**Searching crystals that contain zirconium for a given Debye temperature**

The question is which of 12 crystals that contain zirconium has a Debye temperature of 434.10 K, within 20.00 K. I calculated the Debye temperature one candidate at a time with SevenNet-0 in SevenNet. I collected the volume per atom of the candidates from earlier calculations in this table:

<table>
<tr><th>candidate</th><th>volume per atom (Å³)</th></tr>
<tr><td>YZrPt2 (Amm2)</td><td>20.9</td></tr>
<tr><td>Ba8ZrHfO12 (R-3)</td><td>19.1</td></tr>
<tr><td>ZrHfGe2O8 (Cm)</td><td>13.3</td></tr>
<tr><td>ZrHfN2 (P4/nmm)</td><td>12.0</td></tr>
<tr><td>Zr2HfWSi4 (Pm)</td><td>16.8</td></tr>
<tr><td>Zr4Se3S5 (Cm)</td><td>25.0</td></tr>
<tr><td>Ba3Zr2NbO9 (P4/mmm)</td><td>15.1</td></tr>
<tr><td>Zr2Ti2CrN5 (Immm)</td><td>10.7</td></tr>
<tr><td>ZrHf3N4 (Imm2)</td><td>11.8</td></tr>
<tr><td>YZrB4 (Immm)</td><td>11.1</td></tr>
<tr><td>ZrGeSn2O8 (Cmm2)</td><td>12.0</td></tr>
<tr><td>Sc4ZrHfO10 (Amm2)</td><td>13.8</td></tr>
</table>

Earlier results for crystals that contain zirconium suggest that the Debye temperature is mostly lower when the volume per atom is larger. That guided my choice.

1. For ZrHfGe2O8, my first candidate, the Debye temperature is 376.51 K.
2. The value is too low, so ZrHfN2 is tried next for its smaller volume per atom of 12.0 Å³. It gives 437.84 K.

This is the one, and the search ends here.